# Searching over the biaxial strain in the (001) plane for a chosen net spin moment per atom of Fe2Co2N (P4/mmm)

Which biaxial strain in the (001) plane brings the net spin moment per atom of Fe2Co2N (P4/mmm) to 1.524 μB, give or take 0.005 μB? The calculations below, done with PBE in VASP, settle it. As for the grid, it covers -3.6, -2.4, -1.2 and 0 % and nothing in between, since no other settings could be run.

At 0 %, the first calculation comes out at 1.566 μB. With the first run at the end of the range already too high, the search could only move one way. Running -1.2 % gave 1.550 μB.

Based on a straight line through the previous two runs, about -3.1 % should do it. Running at -3.6 %, the nearest option, gives 1.476 μB. From a linear estimate through the last two runs, the target should be near -2.0 %. The closest available setting, -2.4 %, gives 1.521 μB. That is within tolerance of the target, so the search stops here.